We look for the biaxial strain in the (001) plane at which BaSnO2 (P4mm) has a minimum direct gap of 1.52 eV. A result within 0.01 eV of this counts as a match. All runs use PBEsol in Elk. The atomic positions and cell shapes come from an earlier relaxation with PBE. We cannot choose any setting we like here. The only ones we can run are -2.25, -1.5, -0.75 and 0 %.

To start, we run the calculation at −1.5 %. It gives 1.55 eV. This is too high. From one run alone we cannot tell which way to move, so a second run is made at 0 %. It gives 1.45 eV. A straight line through the last two runs reaches the target at about −1.05 %. The nearest setting available is −0.75 %, and it gives 1.52 eV. This is within the tolerance, so we stop. In total the search needed three runs.